Which of 11 films that contain arsenic reaches an ionisation energy of 5.93 eV? A deviation of up to 0.06 eV is accepted. The candidates are calculated one after the other, using HSEsol in VASP. Before these calculations, all structures were relaxed with r2SCAN.

Earlier calculations give the band gap for every candidate. The table lists them.

| candidate | crystal structure | film | band gap (eV) |
|---|---|---|---|
| AlIn2As3(100) | I-4m2 | 6.3 Å | 0.9 |
| AlAs(110) | zinc blende | 8.0 Å | 1.8 |
| Ga2In2SbAs3(010) | Cm | 8.4 Å | 1.5 |
| Al3As2P(11-20) | P3m1 | 4.0 Å | 2.8 |
| NaBeAs(11-20) | P6_3/mmc | 5.7 Å | 1.9 |
| GaIn4As5(100) | I-4 | 9.5 Å | 1.3 |
| In3SbAsP(010) | Imm2 | 8.9 Å | 1.2 |
| Ga2AsP(11-20) | R3m | 3.9 Å | 2.4 |
| Al3AsPN(11-20) | P3m1 | 7.3 Å | 2.1 |
| KHgAs(11-20) | P6_3/mmc | 9.0 Å | 1.4 |
| RbPb2AsBr2(11-20) | P-6m2 | 8.6 Å | 1.2 |

Earlier results cover films that contain arsenic. Within this group, the ionisation energy is mostly higher when the band gap is larger. This trend guides the next choice.

Run 1: RbPb2AsBr2(11-20). Result: 4.45 eV.

The value lies below the target. So the next candidate should have a larger band gap. Ga2AsP(11-20) is chosen, at 2.4 eV. Its result is 5.90 eV.

Its value meets the target of 5.93 eV within the tolerance. The search stops with this crystal.